## Screening sheets that contain phosphorus by energy above the bulk

The runs below search 13 sheets that contain phosphorus for one with an energy above the bulk of 0.814 J/m², within 0.020 J/m². Candidates are taken in turn, and each is calculated with PBE+D3(BJ) in GPAW. Values of the layer spacing for all candidates, taken from earlier calculations, appear in the following table.

| candidate | form | layer spacing (Å) |
|---|---|---|
| TiPI | 3 layers | 6.063 |
| In2PBr | 2 layers | 11.300 |
| ZnPTe3 | 2 layers | 6.980 |
| SbPO4 | 2 layers | 5.167 |
| CdHgPCl | 2 layers | 7.034 |
| Hg2PI | 3 layers | 7.696 |
| ZrHfP2Cl2 | 2 layers | 5.987 |
| Fe2PBr | 3 layers | 5.771 |
| Pd3P2S8 | 2 layers | 7.326 |
| PtPI | 2 layers | 5.434 |
| MoPBr | 4 layers | 6.172 |
| TiPBr | 2 layers | 7.658 |
| Ti2AsPCl2 | 2 layers | 5.904 |

Since earlier results for sheets that contain phosphorus show that those with a larger layer spacing mostly have a lower energy above the bulk, the layer spacing served as a guide in choosing the next candidate.

A first calculation, for ZnPTe3, returns 0.374 J/m².

Being below the target, this calls for a smaller layer spacing. The next candidate is therefore PtPI, whose layer spacing of 5.434 Å leads to 0.812 J/m².

At 0.812 J/m², the result for PtPI is close enough to 0.814 J/m², and the search stops after two runs.